Au (Pm-3m): pressure as controlled by volume per atom

Target: a pressure of -6.7 GPa ± 0.7 GPa for Au (Pm-3m). The setting varied is volume per atom, and each run is a BLYP calculation in VASP. The available settings are limited to 20.761, 21.435, 23.221, 24.114 and 25.007 Å³.

Run 1 is at 21.435 Å³ and gives 4.3 GPa. The current value is too high, and a smaller volume means a higher pressure. The search therefore continued with 23.221 Å³, which produced -2.5 GPa. A straight line through the last two runs reaches the target at about 24.32 Å³. The nearest available setting is 24.114 Å³, which gives -4.7 GPa. The last two runs, joined by a straight line, point to about 24.93 Å³. Taking the nearest available setting, 25.007 Å³, gives -6.4 GPa. The value is accepted, being within the tolerance, and the search ends.